Our target is a strain normal to the plane of -3.200 % for MnCoSn2O6 (R3), within 0.300 %. We vary the biaxial strain in the (0001) plane and calculate each setting with CHGNet 0.3.0 in the chgnet package. The answer has to come from a fixed set of settings, because runs are possible only at -3, -1.5, +1.5 and +3 %.

A first calculation at -1.5 % gives 1.763 %. The last value is too high, and a crystal that is stretched in a plane usually gets thinner across it. So we step to +1.5 %, where the calculation returns -1.554 %. We fit a straight line to the last two runs and read off about +3.0 %. The run at +3 %, nearest to that, gives -3.124 %. With this value inside the tolerance, the search is complete after three runs.